Density of Fe2NiB (I-4) as a function of biaxial strain in the (001) plane

The aim here is to find the biaxial strain in the (001) plane at which Fe2NiB (I-4) has a density of 7.808 g/cm³, give or take 0.008 g/cm³. Each run uses SevenNet-l3i5 in SevenNet. Runs can be done only at 0, +0.5, +1 and +1.5 %, and at no other settings.

The first run, at +1.5 %, gives 7.761 g/cm³.

So far the result is too low, and stretching a crystal usually lowers its density. That points to +1 %, and the run there gives 7.811 g/cm³.

That falls within tolerance, which finishes the search in two runs.

Interpolated between the runs, the precise target of 7.808 g/cm³ corresponds to about +1.030 %.